### Finding the strain along [100] under uniaxial stress that gives CdZnS2 (P-4m2) a target band gap

Search for CdZnS2 (P-4m2): at what strain along [100] under uniaxial stress is the band gap equal to 1.318 eV, within 0.008 eV? Each run is a PBE calculation in Elk. Runs are available only at -4.5, -3, -1.5 and 0 %.

First run: -4.5 %, giving 1.203 eV. Since the first value was too low and came from an end setting, the search can only move one way. It moves to -3 %, which gives 1.264 eV.

A linear estimate from the last two runs puts the target at about -1.7 %. The next run is at -1.5 %, the nearest setting. Result: 1.315 eV. This meets the target of 1.318 eV. No further runs.